This section describes a search: at which biaxial strain in the (001) plane does the strain normal to the plane of Ti2BrN2Cl (Pmm2) come to 1.30 %, within 0.10 %? The calculations were done with MACE-MPA-0+D3(BJ), using MACE 0.3.16. Only the settings -1.5, -0.75, +0.75 and +1.5 % can be computed, and the search is restricted to these values.

A first run at -0.75 % yields 0.64 %.

The result so far is too low, and a crystal that is stretched in a plane usually gets thinner across it. On that basis the search continues with -1.5 %, which returns 1.28 %.

That is close enough to the target of 1.30 %, and the search stops after two runs.